# Finding the biaxial strain in the plane normal to [111] that gives Ge (diamond) the wanted volume per atom

The question is simple to state: what biaxial strain in the plane normal to [111] gives Ge (diamond) a volume per atom of 23.74 Å³, to within 0.06 Å³? Calculations with PBE in the unnamed code provide the answer. I can only run the calculation at the following settings: -2.5, -2.08, -1.67, -1.25, -0.83, -0.42, 0, +0.42, +1.25, +1.67 and +2.5 %.

A run at −2.5 % comes first, and it yields 22.94 Å³. My result is too low at this point. Since stretching a crystal usually gives it more volume, the next setting should be −1.67 %. It gives 23.26 Å³. Fitting a straight line through the two latest runs, I estimate −0.43 %. At −0.42 %, the closest setting available, the value is 23.74 Å³. With this I have reached 23.74 Å³ within the tolerance, after three runs in all.